The question addressed here is at which share of Ti replaced by Zr the mean nearest-neighbour distance of TiSe2 (single layer) comes to 2.5783 Å, allowing a deviation of 0.0070 Å. Calculations with PET-MAD-S 1.6, run in UPET 0.3.1, are used to answer it. Because runs are possible only at 0, 33.3, 66.7 and 100 %, any setting outside this list lies beyond what the data set can address.

The initial run is made at 66.7 % and gives 2.6070 Å.

The value is above the target. Since one run alone does not tell in which direction to go, a second one follows at 100 %, giving 2.6963 Å.

That step moved away from the target. The search therefore turns to the other side, and the run at 33.3 % yields 2.5819 Å.

That result lies close enough to the target of 2.5783 Å, and no further runs were needed.